Finding the biaxial strain in the (0001) plane at which YAlN2 (P3m1) reaches a chosen band gap

For YAlN2 (P3m1), the question is what biaxial strain in the (0001) plane gives a band gap of 1.986 eV, within 0.004 eV. Runs at different settings were calculated in GPAW 26.7.0 with PBEsol. It should be kept in mind that runs are possible only at -2.4, -1.6, -0.8 and 0 %.

A first run is made at -0.8 %, and it gives 1.956 eV. The result lies below the target, but with only one run it is not clear which way to move. A second run at 0 % gives 1.927 eV. From the last two runs, a straight line would reach the target near -1.63 %. Since the nearest available setting is -1.6 %, the next run uses it and gives 1.986 eV. This is within the tolerance of the target, so the search ends here.